We want to know at what biaxial strain in the (001) plane the minimum direct gap of Si2N2O (Cmc2_1) comes to 5.29 eV, give or take 0.04 eV. To find out, we run PBE+D3(BJ) in Quantum ESPRESSO 7.5. Structure relaxation was done beforehand, using PBEsol. You can pick from -4.5, -3, -1.5 and 0 %, and no other settings are possible for the runs.

At -3 %, our first calculation gives 5.53 eV. Too high so far. To see which way the value moves, we try -4.5 % and get 5.76 eV. The linear estimate from the last two runs is about -1.4 %. At -1.5 %, the nearest available setting, we get 5.28 eV. That is close enough to 5.29 eV, and the search ends after three runs.